## Identifying one of the crystals of space group C2/m that contain oxygen with a specified density

This entry records a search among 15 crystals of space group C2/m that contain oxygen for one with a density of 3.438 g/cm³, to within 0.200 g/cm³. Candidates are calculated one after another using PBE in VASP.

The mean atomic mass is already known for every candidate and is listed below.

| candidate | mean atomic mass (u) |
|---|---|
| NaAu7O4 | 122.1 |
| Sr4MgZnB4O12 | 30.7 |
| Sr2NbSnO6 | 48.3 |
| Li2TaMn3O8 | 34.8 |
| ZnCd5O6 | 60.3 |
| Ba2ZrRuO6 | 56.3 |
| LuTiClO3 | 51.0 |
| KCr2FeO8 | 27.2 |
| Na8NbGaO8 | 26.4 |
| LiSc2AuO4 | 44.7 |
| Cd2Sn3O8 | 54.5 |
| VO2 | 27.6 |
| HfTi2NbO8 | 41.3 |
| Sr2HfPbO6 | 65.7 |
| Zr3GeO8 | 39.5 |

Previous results for crystals of space group C2/m that contain oxygen point to a common tendency, namely that a higher mean atomic mass mostly accompanies a higher density. This informs the choice.

1. Starting with HfTi2NbO8, the result was 5.929 g/cm³.
2. The result exceeds the target. The next candidate is therefore Na8NbGaO8, whose mean atomic mass is lower at 26.4 u. Its result was 2.797 g/cm³.
3. A linear estimate from the last two results placed the target at a mean atomic mass of about 29.4 u. The nearest candidate left was Sr4MgZnB4O12 (30.7 u), which gave 4.326 g/cm³.
4. Too high. Following the rule of thumb, KCr2FeO8 was chosen next for its lower mean atomic mass of 27.2 u, and it gave 2.806 g/cm³.
5. As the value is too low, the search moved to a higher mean atomic mass, choosing VO2 (27.6 u). The calculation gave 4.005 g/cm³.

The search ends here without a match. On the results so far and the rule that guided the search, the wanted crystal should have a mean atomic mass between 27.2 u and 27.6 u, yet none of the untried candidates falls in that range. The closest result was that of VO2, at 4.005 g/cm³.